Among 11 crystals of space group R-3, I looked for one with a formation energy of −2.0924 eV/atom (within 0.1000 eV/atom), calculating candidates one by one with MACE-MPA-0+D3(BJ) in MACE.

For each candidate, the mean nearest-neighbour distance from earlier calculations is as follows.

| candidate | mean nearest-neighbour distance (Å) |
|---|---|
| LaTaPb2O6 | 2.1662 |
| Li2TaNbO6 | 1.9838 |
| CaGeO3 | 1.9759 |
| ZnSnO3 | 2.0492 |
| InGeTe3 | 2.6468 |
| Ca2ScBiO6 | 2.1463 |
| AlInO3 | 1.9373 |
| CaSnO3 | 2.1150 |
| LiTaO3 | 1.9525 |
| BiI3 | 3.0786 |
| GeBiTe3 | 2.6944 |

As a guide, earlier results for crystals of space group R-3 suggest that a larger mean nearest-neighbour distance usually goes with a higher formation energy, and candidates are chosen on that basis.

For the first candidate, ZnSnO3, the formation energy comes out as −1.7482 eV/atom. Since the result is above the target, I chose a crystal with a smaller mean nearest-neighbour distance, namely LiTaO3 (1.9525 Å), which gave −2.8748 eV/atom. A linear estimate from the last two results points to a mean nearest-neighbour distance near 2.0197 Å. The closest remaining candidate is Li2TaNbO6, at 1.9838 Å, which gives −2.7840 eV/atom. After three runs, the search has not found a suitable crystal. The results and the guiding rule place the wanted mean nearest-neighbour distance between 1.9838 Å and 2.0492 Å, yet no candidate left to try lies in that interval. The nearest value came from ZnSnO3, with −1.7482 eV/atom.